Tuning the density of Ga4Sb2AsP (Pm) by strain along [100] under uniaxial stress

Question: at which strain along [100] under uniaxial stress does the density of Ga4Sb2AsP (Pm) reach 5.097 g/cm³, within 0.005 g/cm³? Calculations with PBE+D3 in SIESTA answer it. The set of possible settings is fixed. It consists of -2.4, -1.2, 0, +1.2 and +2.4 %.

At -1.2 %, the first run gives 5.066 g/cm³. Because stretching a crystal usually lowers its density and the current value is too low, the next setting to try is -2.4 %. This yields 5.094 g/cm³. The target was 5.097 g/cm³. This result is within the tolerance, so the search ends.